# Change in volume per atom of ZrSnSe4 (Cmmm) as a function of pressure

This section determines, by r2SCAN calculations in VASP 6.6.1, the pressure that brings the change in volume per atom of ZrSnSe4 (Cmmm) to -7.4 % within 0.3 %. Only the settings 1.5, 3, 4.5 and 6 GPa can be computed.

Starting at 4.5 GPa, the result is -6.0 %.

This is too high. A single run does not show the direction of change, so a second run is made at 6 GPa, giving -7.5 %.

With this result the target of -7.4 % is reached within the tolerance, and the search stops.

Exact -7.4 %: about 5.90 GPa, by interpolation between runs.